### Which of the crystals of space group R3m has the band gap we want

Here we have 9 crystals of space group R3m, and we want the one whose band gap is 2.0 eV, give or take 0.1 eV. The band gap of each candidate gets calculated with PBE in SIESTA, one after the other. Just so it's clear where the structures come from, they had been relaxed with r2SCAN beforehand, not with the method used for these values. What we have to start with is the mean atomic mass of each one:

```json
[
  {"candidate": "Sc2O3", "mean atomic mass (u)": 27.58},
  {"candidate": "Zr2HfNb2N5", "mean atomic mass (u)": 61.68},
  {"candidate": "ScZn3InO6", "mean atomic mass (u)": 41.08},
  {"candidate": "Zn5Te4Se", "mean atomic mass (u)": 91.63},
  {"candidate": "Al2O3", "mean atomic mass (u)": 20.39},
  {"candidate": "Ga2SbAs", "mean atomic mass (u)": 84.03},
  {"candidate": "Zn3AlInO6", "mean atomic mass (u)": 39.45},
  {"candidate": "GaInBiAs", "mean atomic mass (u)": 117.11},
  {"candidate": "ScNbCS", "mean atomic mass (u)": 45.48}
]
```

So for crystals of space group R3m, earlier results say the mean atomic mass and the band gap mostly move in opposite directions. A higher mean atomic mass tends to mean a smaller band gap, and we pick on that basis. We start with Ga2SbAs, whose band gap comes out as 0.0 eV. Below the target. Next is ScZn3InO6, whose mean atomic mass is lower at 41.08 u, giving 1.5 eV. A straight line through the last two results puts the target at a mean atomic mass of about 26.76 u. Of the candidates left, Sc2O3 is nearest, at 27.58 u, and gives 3.0 eV. From a straight line through the last two results, we'd want a mean atomic mass around 36.58 u. That points to Zn3AlInO6 (39.45 u), with a result of 1.6 eV. Between 27.58 u and 39.45 u: that's the mean atomic mass the wanted crystal should have, judging by the results and the rule we followed. Unfortunately, none of the untried candidates has a mean atomic mass in that interval, so there's nothing left to pick. Of the four runs we made, the one that got nearest was for Zn3AlInO6, at 1.6 eV.